This section determines, by calculation with PBE+D3(BJ) in Quantum ESPRESSO, the biaxial strain in the (0001) plane that gives Sn2SeS3 (P3m1) a mean nearest-neighbour distance of 2.602 Å to within 0.001 Å. At settings other than -1, -0.5, 0, +0.5 and +1 %, no runs could be done.

Starting at 0 %, one obtains 2.612 Å.
It is known that stretching a crystal usually moves its atoms apart. With the current value too high, the search therefore moves to -1 %, where the result is 2.602 Å.
The deviation from the target is now within the tolerance, and the search is concluded.